The aim is to find the strain along [001] under uniaxial stress at which the volume per atom of MoTeS (Cm) equals 21.498 Å³ to within 0.020 Å³. Calculations were performed with PBE+D3(BJ) in VASP. The computed settings are restricted to 0, +1.5, +3 and +4.5 %.

A first run was made at 0 %. It gives 21.088 Å³. The value obtained so far is too low, and stretching a crystal usually gives it more volume. The search therefore moved to +1.5 %, where the result is 21.228 Å³. Drawing a straight line through the last two points places the target at about +4.4 %. The run at +4.5 %, the nearest available setting, gives 21.490 Å³. The deviation from the target of 21.498 Å³ is within the tolerance, and the search ends after three runs.